# Which of the crystals that contain nitrogen has the wanted minimum direct gap?

Here the question was which of 10 crystals that contain nitrogen reaches a minimum direct gap of 1.71 eV, to within 0.09 eV. The candidates were done one after another with LDA in CP2K 2026.2. For the crystal structures, a relaxation with another method, r2SCAN+rVV10, was done first. The table below gives the mean atomic mass of each candidate, which was known in advance.

| candidate | structure | mean atomic mass (u) |
|---|---|---|
| AlB2N3 | Cmcm | 15 |
| AlBN2 | P-6m2 | 16 |
| GaBN2 | Pmm2 | 27 |
| AlBN2 | P-62m | 16 |
| GaBN2 | P-62m | 27 |
| H2C9S2I2N2 | P-1 | 27 |
| GaIn2N3 | Cmcm | 57 |
| ScBN2 | Pmm2 | 21 |
| B2PN | C2/m | 17 |
| AlBN2 | Pmm2 | 16 |

The choice is guided by earlier results for crystals that contain nitrogen: in those, a higher mean atomic mass mostly came with a smaller minimum direct gap. For the first run I took ScBN2, and the result is 0.83 eV. That is too low, so the next candidate should have a lower mean atomic mass: AlBN2 (P-6m2), with a mean atomic mass of 16 u. It gives 1.70 eV. This is close enough to the target of 1.71 eV, so the search ends here, after two runs.